Which of 8 crystals of two elements reaches a heat capacity at 300 K of 24.2 J/(K·mol of atoms), within 0.1 J/(K·mol of atoms), is settled by calculation. With PBEsol in VASP, the candidates are treated one at a time.

What we know in advance is the mean atomic mass of each candidate, shown in the table below.

| candidate | mean atomic mass (u) |
|---|---|
| LiTl (CsCl type) | 105.66 |
| Ti2Cd (I4/mmm) | 69.38 |
| FeSi (CsCl type) | 41.97 |
| CrB (Cmcm) | 31.40 |
| Mg2Sn (P6_3/mmc) | 55.77 |
| Cu2As (P4/nmm) | 67.34 |
| YRh (CsCl type) | 95.91 |
| CaSi (Cmcm) | 34.08 |

Earlier results for crystals of two elements show that those with a higher mean atomic mass mostly have a higher heat capacity at 300 K. This guides the choice of the next candidate. For YRh, the first candidate, the calculation gives a heat capacity at 300 K of 24.8 J/(K·mol of atoms). Too high. Following the rule of thumb, we choose Ti2Cd, whose mean atomic mass of 69.38 u is lower, and find 24.1 J/(K·mol of atoms). Its result lies within the tolerance of the target, so this is the crystal sought, found after two runs.